Calculations with PBEsol, carried out in VASP, were used to determine the biaxial strain in the (100) plane at which the volume per atom of ZrHf3O8 (Pmm2) equals 10.666 Å³ within 0.020 Å³. Calculations are available only at the following settings: -1.6, -0.8, 0, +0.8 and +1.6 %.

The run at 0 %, the first of the series, gives 10.866 Å³. As stretching a crystal usually gives it more volume, and the value obtained so far was too high, the search continued with -0.8 %. The result was 10.761 Å³. A linear estimate from the last two results places the target near -1.52 %. The closest setting, -1.6 %, gives 10.656 Å³. With this result the target of 10.666 Å³ is met within the tolerance, and the search ends.

The following table gives all runs described above, in the order in which they were made.

```json
[
  {"strain (%)": 0, "volume per atom (Å³)": 10.866},
  {"strain (%)": -0.8, "volume per atom (Å³)": 10.761},
  {"strain (%)": -1.6, "volume per atom (Å³)": 10.656}
]
```